## Locating a crystal with a set density of states near the Fermi level among crystals that contain iron

Of 11 crystals that contain iron, which reaches a density of states near the Fermi level of 0.64 states/eV per atom, within 0.02 states/eV per atom? Calculations with WC in Quantum ESPRESSO 7.5 answer this, one candidate at a time. Geometries come from a prior relaxation with PBEsol. For all candidates the mean atomic mass is known and listed below.

```json
[
  {"candidate": "Fe5Pd4Pt", "structure": "P4/mmm", "mean atomic mass (u)": 90.00},
  {"candidate": "FeNiB2", "structure": "P2_1/m", "mean atomic mass (u)": 34.04},
  {"candidate": "FeCoB2", "structure": "Pmc2_1", "mean atomic mass (u)": 34.10},
  {"candidate": "BiFeO3", "structure": "R3c", "mean atomic mass (u)": 62.56},
  {"candidate": "FePd", "structure": "P4/mmm", "mean atomic mass (u)": 81.13},
  {"candidate": "FeCoPt2", "structure": "Pmmm", "mean atomic mass (u)": 126.23},
  {"candidate": "Fe3Pt", "structure": "Cu3Au type", "mean atomic mass (u)": 90.65},
  {"candidate": "FeAg2GeTe4", "structure": "I-42m", "mean atomic mass (u)": 106.83},
  {"candidate": "FeNiPd2", "structure": "P2/m", "mean atomic mass (u)": 81.84},
  {"candidate": "Fe2NiPt", "structure": "Cmmm", "mean atomic mass (u)": 91.37},
  {"candidate": "Fe2CoPt", "structure": "Cmmm", "mean atomic mass (u)": 91.43}
]
```

Among crystals that contain iron, those with a higher mean atomic mass have mostly had a higher density of states near the Fermi level in earlier results, and the search uses this.

1. First candidate: FeCoB2. Its density of states near the Fermi level comes out as 0.57 states/eV per atom.
2. The value lies below the target, so BiFeO3 is chosen for its higher mean atomic mass, 62.56 u. It yields 0.57 states/eV per atom.
3. The result lies below the target, so FePd is tried next, as its mean atomic mass is higher (81.13 u). It gives 0.63 states/eV per atom.

This is within the tolerance, and the search stops at this crystal after three runs.